We want to know at which pressure the basal-plane lattice thermal conductivity at 300 K of BeSO4 (I-4) comes to 21.33 W/(m K), give or take 0.30 W/(m K). The calculations were done with PBEsol in VASP 6.6.1. I should say that runs are possible at 0, 1.5, 3 and 4.5 GPa and at nothing in between.

The first run was at 0 GPa, with a result of 14.94 W/(m K). Next comes 1.5 GPa, with a result of 18.18 W/(m K). The reason for this choice is that the first run, at an end of the available settings, gave a value that was too low, which leaves only one side open. A straight line through the last two runs reaches the target at about 3.0 GPa. The nearest setting available is 3 GPa, which gave 20.21 W/(m K). A linear estimate from the last two runs gives about 3.8 GPa. The next run was therefore at 4.5 GPa, the nearest available setting, with a result of 21.34 W/(m K). That meets the target within the tolerance, so there was no need to go further. In all, the search used four runs.